# Picking one of the crystals that contain bismuth by its formation energy

The question was which of 12 crystals that contain bismuth had a formation energy of -1.533 eV/atom, within 0.090 eV/atom. I calculated the formation energy for one candidate at a time with PBE+U in VASP.

I already had the mean atomic mass for all candidates:

| candidate | structure | mean atomic mass (u) |
|---|---|---|
| Gd4Tb8Co5Bi | Immm | 133.6 |
| Ga2Fe2Bi2O9 | Pbam | 54.2 |
| Ti2Cr2Bi2O11 | C2/m | 46.7 |
| EuOs4Bi12 | Im-3 | 201.2 |
| SrCo4BiO7 | Cmc2_1 | 49.6 |
| Cr4Bi2O9 | Pbam | 51.3 |
| V4Bi2O11 | C2/m | 46.9 |
| EuAl2Bi2O7 | R32 | 61.3 |
| Na3Fe2BiO6 | C2/m | 40.5 |
| CrPb4Bi3O13 | R3m | 81.7 |
| Gd3Cu3Bi4 | I-43d | 149.8 |
| Ca3NiBiO6 | C2/c | 44.0 |

Among crystals that contain bismuth, earlier results showed mean atomic mass and formation energy mostly rising together: a higher mean atomic mass usually meant a higher formation energy. This guided the choice.

I started with Ti2Cr2Bi2O11, which gave -2.395 eV/atom. Too low, so I moved to a higher mean atomic mass and tried CrPb4Bi3O13, whose mean atomic mass is 81.7 u. The result was -1.538 eV/atom. With this crystal inside the tolerance, the search was complete after two runs.